Searching crystals of four elements for a wanted elastic constant C11

The question is which of 11 crystals of four elements has an elastic constant C11 of 227 GPa, within 10 GPa. It is answered by calculating the elastic constant C11 of the candidates one by one, with PET-OMAD-S in UPET 0.3.1. From earlier calculations, the mean nearest-neighbour distance is already available for every candidate. These values are shown below.

| candidate | structure | mean nearest-neighbour distance (Å) |
|---|---|---|
| Mg3Zn3Se5S | P3m1 | 2.458 |
| MgZnCdTe3 | P6_3mc | 2.713 |
| MgZr2N3Cl | P4/mmm | 2.214 |
| AlGaB2N4 | R3m | 1.658 |
| LuBi2IO4 | P4/mmm | 2.410 |
| Ba2CaReS6 | I4/m | 2.539 |
| Al3CoNiRu | P4mm | 2.493 |
| AlTlHgTe4 | I-4 | 2.702 |
| ScAlGa4N6 | P3m1 | 1.947 |
| Ge4SnTe2Se3 | R3m | 2.776 |
| Ti3Nb2CN4 | R3m | 2.134 |

In earlier results for crystals of four elements, crystals with a larger mean nearest-neighbour distance mostly showed a lower elastic constant C11. Candidates are therefore picked with this trend in mind.

First, MgZnCdTe3 is calculated, and a value of 60 GPa is found. A smaller mean nearest-neighbour distance should bring the value up, so Mg3Zn3Se5S is chosen, with 2.458 Å. Its result is 80 GPa. This result is too low, so a crystal with a smaller mean nearest-neighbour distance is chosen next: MgZr2N3Cl, whose mean nearest-neighbour distance is 2.214 Å. It gives 381 GPa. The next candidate is chosen with a straight line through the last two results, which meets the target at a mean nearest-neighbour distance of about 2.339 Å. This is closest to LuBi2IO4 (2.410 Å), which gives 176 GPa. Here a search is seen to end without a result. The guiding rule and the values obtained so far suggest that the wanted mean nearest-neighbour distance lies between 2.214 Å and 2.410 Å. However, no remaining candidate has a mean nearest-neighbour distance in this window, so no further run is made. The closest value, 176 GPa, belongs to LuBi2IO4.